## Finding the biaxial strain in the (110) plane that gives InAg (P4/mmm) a chosen mean nearest-neighbour distance

The aim is to find the biaxial strain in the (110) plane at which InAg (P4/mmm) has a mean nearest-neighbour distance of 3.0044 Å, to within 0.0006 Å. Each trial setting is calculated with PBEsol using VASP. Runs are available at 0, +1, +2 and +3 % and at no other settings.

At +3 %, the starting point, the calculation yields 2.9994 Å. With the starting setting at the edge of what is available and its result below the target, the search can only proceed in one direction. It moves to +1 %, where the calculation returns 3.0044 Å. This is within the tolerance, so the search is complete.